We have 16 crystals that contain vanadium and want one with an electron–phonon coupling constant of 0.399, give or take 0.030. The electron–phonon coupling constant is obtained from PBEsol calculations in the unnamed code, for one candidate after another.

We already have the Drude plasma energy for each candidate from previous calculations:

\begin{tabular}{lrr}
\hline
candidate & structure & Drude plasma energy (eV) \\
\hline
VW & Cmmm & 7.3 \\
VH2 & fluorite & 5.2 \\
VMoN & I4\_1md & 3.5 \\
VWPC & R3m & 4.1 \\
TaVN2 & P-6m2 & 3.0 \\
Ta2VN3 & P-6 & 2.8 \\
VMoC2 & P-3m1 & 5.0 \\
V5Sn & Cmmm & 3.2 \\
V5Al & Cmmm & 3.9 \\
Ta2NbVC2 & P3m1 & 2.5 \\
VP & NiAs type & 3.2 \\
TaVMoC2 & R3m & 5.5 \\
VW2N3 & R32 & 6.3 \\
V2W & cubic Laves & 4.5 \\
VN & P-62m & 3.1 \\
VMoC & I-4m2 & 3.7 \\
\hline
\end{tabular}

The choice is guided by what earlier results show for crystals that contain vanadium, namely that a higher Drude plasma energy mostly comes with a larger electron–phonon coupling constant.

The search begins with TaVMoC2, which gives 0.894.

The result lies above the target. We therefore move to Ta2VN3, with a lower Drude plasma energy of 2.8 eV, and obtain 0.138.

A straight line through the last two results puts the target at a Drude plasma energy of about 3.7 eV. Of the candidates left, VMoC comes nearest (3.7 eV), and it gives 0.552.

A linear estimate based on the last two results suggests a Drude plasma energy of about 3.4 eV. We therefore calculate VMoN, whose Drude plasma energy of 3.5 eV is the nearest remaining, and find 0.399.

The search is therefore over: this crystal meets the requirement.